# Search over biaxial strain in the (001) plane for a chosen strain normal to the plane of Nb3AsP2 (C2)

The strain normal to the plane of Nb3AsP2 (C2) depends on the biaxial strain in the (001) plane, and PET-OMAD-S runs in UPET 0.3.1 are used to find where it reaches -0.8 %, within 0.1 %. Runs are available only at the following settings: -1.6, -0.8, +0.8 and +1.6 %.

The search starts at +0.8 %, where the result is -0.4 %.

+1.6 % is chosen next because the value is too high and a crystal that is stretched in a plane usually gets thinner across it. The calculation returns -0.7 %. This value is close enough to the target, and the search stops here.